# A crystal with a set minimum optical phonon frequency, chosen from crystals of two elements

This section searches 12 crystals of two elements for one whose minimum optical phonon frequency is 74 cm⁻¹, within 5 cm⁻¹. Each candidate is calculated in turn with PET-OMAD-S in UPET. The following table lists the bulk modulus of each candidate, taken from earlier calculations.

| candidate | structure | bulk modulus (GPa) |
|---|---|---|
| RuSe2 | Pnnm | 133.73 |
| TaW2 | Fmmm | 252.76 |
| Pt5Mo | P-62m | 275.38 |
| MoGe2 | I4/mmm | 169.14 |
| SnO2 | I4_1/amd | 151.12 |
| TiW2 | I4/mmm | 207.29 |
| Si7Sn | P-43m | 79.58 |
| Hg2Ir | P4/mmm | 127.23 |
| Ge3Sn | P-4m2 | 54.94 |
| YSn3 | Cu3Au type | 60.27 |
| ReSb4 | P-1 | 80.22 |
| Si7Sn | P3m1 | 79.36 |

Earlier results for crystals of two elements show that those with a higher bulk modulus mostly have a higher minimum optical phonon frequency. This guides the choice of the next candidate. The search starts with TaW2, which gives a minimum optical phonon frequency of 107 cm⁻¹. This is too high, so a crystal with a lower bulk modulus is next: TiW2, whose bulk modulus is 207.29 GPa. It gives 164 cm⁻¹. The result for TiW2 moved away from the target, against the rule of thumb, so the bulk modulus is not all that counts. The search continues. With the value too high, a candidate with a lower bulk modulus follows. YSn3, whose bulk modulus is 60.27 GPa, gives 72 cm⁻¹. This is the crystal sought, since its result meets the target of 74 cm⁻¹.